I wanted to find the biaxial strain in the (010) plane at which Ni2Pt2SiGe3 (Pm) has a mean nearest-neighbour distance of 2.403 Å, give or take 0.001 Å, and used PBEsol in the unnamed code to get there. My runs are limited to -1.5, 0, +1.5 and +3 %, with nothing in between.

My first run was at 0 %, which gives 2.391 Å. The result so far is too low, and stretching a crystal usually moves its atoms apart. That points to +1.5 %, and the run there gave 2.397 Å. The straight line through the last two results hits the target around +3.0 %. The closest setting is +3 %, and that gives 2.403 Å. With 2.403 Å at +3 %, the target of 2.403 Å is met after three runs.